## Search for the isotropic strain that gives Pt (fcc) a target shortest interatomic distance

The question is at which isotropic strain the shortest interatomic distance of Pt (fcc) reaches 2.890 Å, within 0.006 Å. Calculations with PBE in the unnamed code answer it. The set of accessible settings is limited to -3, -2.5, -2, -1.5, -1, -0.5, 0, +0.5, +1, +1.5, +2, +2.5 and +3 %.

The search starts at 0 %. The result is 2.809 Å.
Status: the value is too low. Known relation: stretching the lattice lengthens the bonds. Next setting: +2 %. Result: 2.865 Å.
A straight line through the last two runs reaches the target at about +2.89 %. The nearest available setting is +3 %. It gives 2.893 Å.
This value is within the tolerance around the target of 2.890 Å. The search is complete after three runs.